Among 9 crystals that contain oxygen, we seek one with a density of 7.015 g/cm³ within 0.100 g/cm³. The density is calculated for one candidate at a time with PBEsol in Quantum ESPRESSO 7.5. For every candidate, the mean atomic mass is available beforehand and is summarized in the table.

| candidate | mean atomic mass (u) |
|---|---|
| LiZn3SbO6 (R-3c) | 38.26 |
| Zn2In2O5 (P6_3/mmc) | 48.93 |
| RbClO3 (R3m) | 33.78 |
| Zr2SiGeO8 (I-4) | 34.26 |
| LiTaO3 (Pnma) | 47.18 |
| Hf2In2O7 (C2/m) | 63.51 |
| Sr3V2O8 (R-3m) | 37.90 |
| GaAuSO (P3m1) | 78.69 |
| Sr6SnPbO2 (Fm-3m) | 88.36 |

The choice of the next candidate is informed by earlier results for crystals that contain oxygen, in which the density tends to be higher where the mean atomic mass is higher. For the first candidate, Zr2SiGeO8, the calculation yields 5.632 g/cm³. The result being too low, the search proceeds to Zn2In2O5, whose mean atomic mass of 48.93 u is higher. It returns 6.332 g/cm³. A linear estimate from the two most recent results suggests a mean atomic mass of approximately 63.24 u. The nearest remaining candidate is Hf2In2O7, with 63.51 u, which yields 7.068 g/cm³. This crystal is therefore the one sought, and the search ends after three runs.